Determination of the strain along [100] under uniaxial stress that sets the volume per atom of SnPSe3 (P2_1/c)

The aim is to find the strain along [100] under uniaxial stress at which SnPSe3 (P2_1/c) has a volume per atom of 27.094 Å³, within 0.020 Å³. The volume per atom is calculated with PBE in GPAW. The available settings are restricted to -3, -2, -1 and 0 %.

Starting point: -2 %, with a result of 26.977 Å³.
The current value is too low. Since stretching a crystal usually gives it more volume, the next run moves to -1 %, which gives 27.080 Å³.
The value is within the tolerance. The search ends.